## Which of the crystals that contain carbon has the wanted density

Goal: find, among 14 crystals that contain carbon, a crystal whose density is 11.89 g/cm³ within 0.20 g/cm³. Calculations use PET-MAD-S 1.6 in UPET, one candidate at a time.

Candidates and their known mean atomic mass:

| candidate | mean atomic mass (u) |
|---|---|
| Nb3WC4 (Pm-3m) | 63.83 |
| ZrWC (Ima2) | 95.69 |
| Ta3V2C5 (Immm) | 70.48 |
| TiAlMo2C2 (P6_3/mmc) | 48.46 |
| NbMo3C2N2 (Pmm2) | 54.10 |
| Ta3NbC2 (C2/m) | 109.96 |
| Hf5NbC6 (C2/m) | 88.12 |
| HfSi2SnC2 (P3m1) | 62.90 |
| Zr4ZnGeC2 (P-6m2) | 65.87 |
| GePbC2 (P3m1) | 75.96 |
| Hf3Al3C5 (P6_3/mmc) | 61.50 |
| ZrGeSn3C3 (R3m) | 69.50 |
| HfTiPC (P3m1) | 67.34 |
| TaNb3C4 (C2/m) | 63.46 |

Previous data on crystals that contain carbon link a higher mean atomic mass to a higher density in most cases, and that steers which candidate comes next. A first calculation on Zr4ZnGeC2 returns 6.54 g/cm³. With the value too low, Ta3NbC2 comes next for its higher mean atomic mass of 109.96 u, and it gives 13.15 g/cm³. The linear estimate from the last two results is a mean atomic mass of about 101.56 u. Of the crystals left, ZrWC, at 95.69 u, is nearest, and it gives 11.91 g/cm³. This is the crystal we were looking for, so the search stops here.